## Finding the pressure at which MgSnO2 (P4mm) reaches a given minimum direct gap

In this exercise we look for the pressure at which MgSnO2 (P4mm) has a minimum direct gap of 2.354 eV, within 0.010 eV. The calculations are done with r2SCAN in VASP. Before these calculations, the structures were relaxed with r2SCAN+D3(BJ), a different method. In this exercise the calculations can be carried out only at the settings 0, 2, 4, 6 and 8 GPa, so the answer must be chosen from among these values.

Our first run is made at 0 GPa, and it gives 2.494 eV. The value from the first run, made at an extreme setting, is too high. Because no setting lies further out on that side, the search must turn toward the others, and the next run, with 2 GPa, gives 2.407 eV. A linear estimate from the last two points puts the target at roughly 3.2 GPa, so the next run is at 4 GPa, the nearest setting we can use. It yields 2.357 eV. That is close enough to 2.354 eV to meet the tolerance, and the search is therefore finished.